We sought the biaxial strain in the (100) plane at which HfIrRu2O8 (Pmmm) had a volume per atom of 11.803 Å³, within 0.030 Å³, and answered the question with PBE in Quantum ESPRESSO 7.5. Calculations could be performed at 0, +1.5, +3 and +4.5 %, and at these settings alone.

The first run, at 0 %, gave 11.319 Å³. The value obtained so far was too low. Since stretching a crystal usually gives it more volume, the next run used +1.5 %, which gave 11.550 Å³. A straight line through the two most recent runs met the target at roughly +3.1 %. Since +3 % was the nearest available setting, it was taken next. It gave 11.783 Å³. Since the value was within the tolerance, the search concluded, having required three runs in all.